# A target formation energy among crystals of space group Cm

Among 12 crystals of space group Cm, the aim is to find a crystal with a formation energy of -0.56 eV/atom, within 0.07 eV/atom. Each candidate is calculated in turn, using MACE-MPA-0 in MACE 0.3.16. Each candidate's mean nearest-neighbour distance has been calculated before, and the table below summarizes these results.

| candidate | mean nearest-neighbour distance (Å) |
|---|---|
| AlGaInSbN2 | 2.1785 |
| Sc2GeSnO7 | 1.8925 |
| Mg2Cd3O5 | 2.0606 |
| Al2GaIn4BSb8 | 2.6143 |
| Sn2Pb3Se4S | 2.9851 |
| WSiGe | 2.6127 |
| Mg2Zn2CdCuO6 | 2.0064 |
| MgAu2SiSe3S | 2.3334 |
| TaW2Si4Ge2 | 2.6360 |
| In2Cd3SiO8 | 2.0175 |
| MnIn2AgSeS3 | 2.4789 |
| Zn3HgSe2S2 | 2.4289 |

Since, among crystals of space group Cm, the formation energy has mostly been higher where the mean nearest-neighbour distance is larger, the workflow takes this into account when choosing the next candidate. Beginning with MnIn2AgSeS3, the workflow obtains a formation energy of -0.45 eV/atom. Since the result lies above the target, a crystal with a smaller mean nearest-neighbour distance is taken next: Zn3HgSe2S2, at 2.4289 Å, which gives -0.59 eV/atom. This crystal satisfies the target within the tolerance, which ends the search after two runs.